This brief searches 11 crystals of space group R3m that contain selenium for one whose volume per atom is 33.80 Å³, to within 0.50 Å³. Each candidate is calculated in turn with PBE, using Quantum ESPRESSO.

For every candidate, the mean atomic mass is known in advance and given below.

```
candidate    mean atomic mass (u)
ZnCdSeS                     72.21
MgCdSe2                     73.66
Mg5Hg3Se4S4                 72.96
Zr2MnCoSe2                  75.71
AuSnTeSe                   130.56
CuBiSe2                    107.62
Cd2TeSe                    107.85
Pb7Se3S4                   129.68
AlAgSeO                     57.46
Zn5Se2S3                    58.10
Hg2TeSe                    151.94
```

For crystals of space group R3m that contain selenium, earlier results suggest that the mean atomic mass and the volume per atom tend to rise together. Candidates with a higher mean atomic mass are therefore expected to have a larger volume per atom.

The first candidate is CuBiSe2, and its volume per atom comes out as 27.64 Å³. Since the value is too low, we turn to Hg2TeSe, with a higher mean atomic mass of 151.94 u. The result is 33.88 Å³. The result is close enough to 33.80 Å³, so this crystal is the one the search was looking for.